The search looks among 12 crystals of space group I-4m2 that contain oxygen for one with a band gap of 2.9 eV ± 0.1 eV. Candidates are calculated one by one with PBEsol in Quantum ESPRESSO. Values of mean nearest-neighbour distance from earlier calculations are available for all candidates and are shown in the following table.

| candidate | mean nearest-neighbour distance (Å) |
|---|---|
| NbInSi2O8 | 1.71 |
| LiCr4SbO8 | 2.00 |
| TiWO4 | 1.95 |
| SiO2 | 1.62 |
| SiGeSn2O8 | 1.76 |
| YTaSiGeO8 | 1.77 |
| Au2PdPbO4 | 2.17 |
| TiNbO4 | 1.99 |
| TiSi2SnO8 | 1.70 |
| Mg4CdO5 | 2.00 |
| SnSiO4 | 1.83 |
| MgZn2O3 | 1.97 |

For crystals of space group I-4m2 that contain oxygen, earlier results indicate that the band gap is mostly smaller where the mean nearest-neighbour distance is larger. The choice of candidates follows this trend.

1. We start with Au2PdPbO4: 0.0 eV.
2. Too low. Next is SnSiO4, whose mean nearest-neighbour distance is smaller at 1.83 Å. Result: 2.0 eV.
3. Linear estimate from the last two results: a mean nearest-neighbour distance of about 1.68 Å. Nearest remaining candidate: TiSi2SnO8 (1.70 Å). Result: 2.8 eV.

This is the crystal the search was looking for.